At which pressure does the mean nearest-neighbour distance of CaSnO3 (R-3) reach 2.095 Å, to within 0.002 Å? Calculations with PBEsol in VASP are used to find out. Runs are possible at 0, 3, 6, 9 and 12 GPa and at no other settings.

The first run, at 0 GPa, gives 2.108 Å.

The value so far is too high. Since pressure usually brings the atoms closer together, the next setting to try is 6 GPa, which gives 2.082 Å.

The last two points, joined by a straight line, reach the target at about 3.0 GPa. The closest available setting, 3 GPa, gives 2.094 Å.

This is within the tolerance of the target, and the search is complete.